The transverse strain of WN (WC type) should come to 0.249 %, within 0.020 %. The question is which strain along [1-100] under uniaxial stress achieves this. Runs with PBEsol in VASP are used to find out. Settings are fixed in advance. They are -1, -0.5, +0.5 and +1 %, and runs are possible at these only.

A first calculation at -0.5 % gives 0.126 %. So far the result is too low. Since a crystal that is stretched in one direction usually shrinks across it, the search moves to -1 %. That run gives 0.255 %. This is within the tolerance. The search ends.